Strain along [001] under uniaxial stress needed for the target mean nearest-neighbour distance of Zr2HfN3 (I4/mmm)

At which strain along [001] under uniaxial stress does the mean nearest-neighbour distance of Zr2HfN3 (I4/mmm) come to 2.278 Å, within 0.002 Å? We answer this with SevenNet-0 calculations in SevenNet 0.13.0. At present, runs can be done only at -1.6, -0.8, 0, +0.8 and +1.6 %.

The first run, at +0.8 %, gives 2.272 Å.

The value so far is too low. Since stretching a crystal usually moves its atoms apart, the next run used +1.6 %, which gave 2.277 Å. This is within tolerance of the target, so the search ends.